This search runs through 9 films with (11-20) faces that contain ruthenium one by one. It stops at a surface energy of 2.81 J/m², within 0.08 J/m². All calculations use PBE in VASP.

The table lists the mean nearest-neighbour distance for each candidate. The values come from earlier calculations.

<table>
<tr><th>candidate</th><th>crystal structure</th><th>film</th><th>mean nearest-neighbour distance (Å)</th></tr>
<tr><td>RuMo(11-20)</td><td>WC type</td><td>5.5 Å</td><td>2.591</td></tr>
<tr><td>IrRuSi4(11-20)</td><td>R-3m</td><td>6.0 Å</td><td>2.410</td></tr>
<tr><td>AgRu(11-20)</td><td>WC type</td><td>6.7 Å</td><td>2.556</td></tr>
<tr><td>MgRuN2(11-20)</td><td>R3m</td><td>9.8 Å</td><td>1.908</td></tr>
<tr><td>LuRuS2(11-20)</td><td>R-3m</td><td>3.9 Å</td><td>2.420</td></tr>
<tr><td>NiRu(11-20)</td><td>R-3m</td><td>7.9 Å</td><td>2.492</td></tr>
<tr><td>PdRuSi4(11-20)</td><td>R-3m</td><td>8.1 Å</td><td>2.430</td></tr>
<tr><td>Ru(11-20)</td><td>hcp</td><td>9.5 Å</td><td>2.615</td></tr>
<tr><td>Ru2N(11-20)</td><td>R-3m</td><td>5.5 Å</td><td>1.881</td></tr>
</table>

For films with (11-20) faces that contain ruthenium, mean nearest-neighbour distance and surface energy tend to rise together. Earlier results show a larger mean nearest-neighbour distance mostly paired with a higher surface energy. This steers the choice.

1. AgRu(11-20) is calculated first. It gives 1.18 J/m².
2. The result falls short of the target. So the search moves to a larger mean nearest-neighbour distance, picking Ru(11-20) (2.615 Å). The result is 3.44 J/m².
3. A straight line through the last two results puts the target at a mean nearest-neighbour distance of about 2.599 Å. Of the remaining candidates, RuMo(11-20) comes nearest, at 2.591 Å. It gives 2.65 J/m².

The search ends without a match. Based on the results so far and the rule that guided the search, the wanted crystal should have a mean nearest-neighbour distance between 2.591 Å and 2.615 Å. No untried candidate falls in that range. The closest result was that of RuMo(11-20), at 2.65 J/m².